Using PBE in GPAW, I calculate the minimum direct gap of one candidate at a time, looking among 11 crystals of space group Cmcm for a value of 4.4 eV within 0.2 eV.

The table below lists the formation energy of every candidate, taken from earlier calculations.

```
candidate  formation energy (eV/atom)
Y2ZrO5                         -3.550
MgSO4                          -1.905
ZrCuAgS3                       -0.806
SrCuBiS3                       -0.907
CsAgCl2                        -1.260
MgMn2Se3                       -0.673
LiTaO3                         -2.539
Y2TiO5                         -3.367
AlH3                           -0.006
YAl2N3                         -1.047
Ag2S                           -0.066
```

For crystals of space group Cmcm, earlier results show formation energy and minimum direct gap mostly moving in opposite directions: a higher formation energy usually means a smaller minimum direct gap. I pick candidates accordingly. First, YAl2N3: 2.1 eV. That is too low, so I turn to a crystal with a lower formation energy: LiTaO3, at -2.539 eV/atom. It gives 3.8 eV. Drawing a straight line through the last two points, I expect the target at a formation energy of roughly -3.066 eV/atom. I pick Y2TiO5 (-3.367 eV/atom) and get 3.3 eV. For Y2TiO5, the value went the wrong way, which shows that the formation energy is only part of the picture. Since the value falls short, I move to a lower formation energy and choose Y2ZrO5 (-3.550 eV/atom). The result is 4.5 eV. This crystal fits the requirement. Search complete.